Which of the crystals of space group P4/mmm has the wanted elastic constant C44

Which of 12 crystals of space group P4/mmm has an elastic constant C44 of 54.63 GPa, within 4.00 GPa? The elastic constant C44 is calculated with PET-OMat-S in UPET, one candidate at a time.

For each candidate, the volume per atom comes from earlier calculations. They are listed below.

```
candidate	volume per atom (Å³)
Co2AuSn	14.69
Li2TiAu	15.95
ZnFe2Co	12.01
NaCuCl2	19.33
ZnAl3Pd12	14.89
HfZn2Ga	16.47
Zn2CrAu	15.37
BaCaMn2O6	11.92
TaNbW2	17.10
CsCd4P3	27.05
TiTaC2	10.75
Nb6PdPt	17.51
```

The choice of candidates draws on a trend seen in crystals of space group P4/mmm. There, a larger volume per atom mostly goes with a lower elastic constant C44. The search opens with ZnAl3Pd12. Its elastic constant C44 is 72.45 GPa. That is too high, so the next candidate should have a larger volume per atom. The choice is HfZn2Ga, whose volume per atom is 16.47 Å³. It gives 65.37 GPa. Drawing a straight line through the last two results suggests a volume per atom of about 18.87 Å³. Next is NaCuCl2, which comes nearest with 19.33 Å³. It returns 14.86 GPa. By a linear estimate, the target sits at a volume per atom of about 17.08 Å³. The best match left is TaNbW2, whose volume per atom is 17.10 Å³. The calculation gives 52.18 GPa. This crystal matches 54.63 GPa closely enough. The search is over.